We look for the thickness of a film with (001) faces that brings the mean nearest-neighbour distance of NiSi (P2_13) to 2.3073 Å within 0.0002 Å, using r2SCAN in the unnamed code. The set of possible settings consists of 6.7, 8.9, 11.2 and 13.4 Å and nothing in between.

A first run at 6.7 Å returns 2.2971 Å. The run at the extreme setting returns a value below the target. This leaves settings on one side only, and the next candidate there is 11.2 Å. It yields 2.3074 Å. With this run the target 2.3073 Å is met within the tolerance. The search is complete after two runs.